Task: find which of 13 crystals of three elements has a density of 8.320 g/cm³, within 0.400 g/cm³. Density is calculated one candidate at a time with PBEsol in SIESTA.

The candidates, with their known mean atomic mass:

```
candidate  structure  mean atomic mass (u)
ZnCdTe2         R-3m                   108
Hf3Si3N8          R3                    52
TaCo6W        P4/mmm                    90
Ca3SiSe         Imma                    45
Fe5NiO8         R-3m                    33
ZrMoN2          R-3m                    54
SrPd2As2      I4/mmm                    90
Pb4Te3S        Pm-3m                   155
Ta2WN3         P-62m                    98
NaZnP         P4/nmm                    40
InAg9Sn2          P2                   110
W3SnO8          Immm                    67
CdSiP2         I-42d                    51
```

For crystals of three elements, earlier results link a higher mean atomic mass to a higher density in most cases. This trend guides which candidate comes next.

The search starts with CdSiP2: density is 3.974 g/cm³. To raise the value, Ta2WN3 (mean atomic mass 98 u, so higher) is tried: 14.672 g/cm³. Estimating linearly, the target corresponds to a mean atomic mass of about 70 u. W3SnO8, at 67 u, is run next and gives 9.438 g/cm³. The last two results, joined by a straight line, point to a mean atomic mass of about 60 u. Next is ZrMoN2 (54 u): 8.221 g/cm³. That meets the target within the tolerance. This crystal is the one sought, and the search ends here.